The task is to find the biaxial strain in the (0001) plane at which Al2PN (P3m1) has a density of 2.80 g/cm³, within 0.01 g/cm³, using PET-MAD-S 1.6 in UPET. Calculations are available only at the following settings: -2, -1, 0, +1 and +2 %.

A first run is made at 0 %. It gives 2.76 g/cm³. The result is too low, and because stretching a crystal usually lowers its density, the next setting is -2 %. It yields 2.84 g/cm³.

A straight line through the last two runs reaches the target at about -1.0 %. The nearest available setting, -1 %, gives 2.80 g/cm³. The target of 2.80 g/cm³ is thus met within the tolerance, and the search stops here.